## Transverse strain of Al3InN4 (Cm) as a function of strain along [010] under uniaxial stress

Below, the strain along [010] under uniaxial stress is varied for Al3InN4 (Cm) until its transverse strain lies within 0.080 % of −0.815 %. The calculations were done in UPET 0.3.1 with PET-MAD-S 1.6. Results can be looked up for the settings -3, -1.5, +1.5 and +3 %, but not for any intermediate setting.

We start at +1.5 %, which gives −0.396 %.

We know that a crystal that is stretched in one direction usually shrinks across it. With the value too high, the next run uses +3 % and gives −0.798 %.

Since this is within the tolerance, the search is complete.